Biaxial strain in the (001) plane required for a target mean nearest-neighbour distance in ZrNb2Pb3O9 (Cmmm)

We want to find the biaxial strain in the (001) plane that brings the mean nearest-neighbour distance of ZrNb2Pb3O9 (Cmmm) to 2.2350 Å, within 0.0008 Å. The mean nearest-neighbour distance is calculated with PET-OMat-S, using UPET. Only the settings 0, +0.8, +1.6 and +2.4 % can be used for the calculations.

The first run, at +2.4 %, gives 2.2381 Å. The value so far is too high. Since stretching a crystal usually moves its atoms apart, the next run moves to +0.8 %, which gives 2.2305 Å.

From the last two runs, a linear estimate places the target near +1.75 %. The run at +1.6 %, the nearest available setting, gives 2.2347 Å. That result is close enough to 2.2350 Å, and the search stops.

The runs discussed so far are summarized below, in the sequence in which they were performed.

| strain (%) | mean nearest-neighbour distance (Å) |
|---|---|
| 2.4 | 2.2381 |
| 0.8 | 2.2305 |
| 1.6 | 2.2347 |